Search for a given volume per atom among crystals that contain sulfur

The question addressed here is which of 16 crystals that contain sulfur has a volume per atom of 23.58 Å³, within 0.50 Å³. The volume per atom is calculated for one candidate at a time with PET-OMAD-S in UPET.

For all candidates, the mean atomic mass is available beforehand and appears in the table that follows.

| candidate | structure | mean atomic mass (u) |
|---|---|---|
| TlCu2S2 | I4/mmm | 79.12 |
| Zn5HgSe2S4 | Cm | 67.81 |
| SrHf2W2S6 | P4/mmm | 91.33 |
| HgSnPbS3 | I4mm | 103.78 |
| Zn2Cd2TeSeS2 | P-42_1m | 78.28 |
| Cd2SeS | P3m1 | 83.96 |
| Cd5Te2SeS2 | I-4m2 | 96.03 |
| ZnCu2PbS4 | I-4 | 65.99 |
| Li2Mg3As2S | P4/mmm | 33.59 |
| RbLaS2 | R-3m | 72.12 |
| ScPb2PS6 | Fm-3m | 68.27 |
| Cd6Hg2Se5S3 | R3m | 97.92 |
| Cd7SeS6 | R3m | 75.59 |
| Ba2SnS3 | P-3m1 | 81.59 |
| MgBeS4 | P2_1/c | 26.93 |
| Pb2TeS | C2/m | 143.51 |

Among crystals that contain sulfur, previous calculations indicate that a higher mean atomic mass generally accompanies a larger volume per atom. The search is directed accordingly.

The first candidate is Cd6Hg2Se5S3, and its volume per atom comes out at 21.47 Å³. Since the value falls short of the target, the search turns to a crystal with a higher mean atomic mass, namely HgSnPbS3 (103.78 u). The result is 23.35 Å³. Accordingly, this is the crystal sought, and no further candidates need to be examined.